At which biaxial strain in the (10-10) plane does the volume per atom of SiO2 (P6_222) come to 14.4 Å³, to within 0.1 Å³? Calculations with PBE in VASP are used to find out. Only the settings -3, -1.5, 0, +1.5 and +3 % can be run.

A first calculation at 0 % yields 14.0 Å³.

The last value is too low. Because stretching a crystal usually gives it more volume, the search moves to +3 %. The result there is 14.4 Å³. This meets the target of 14.4 Å³ within the tolerance, and the search stops here.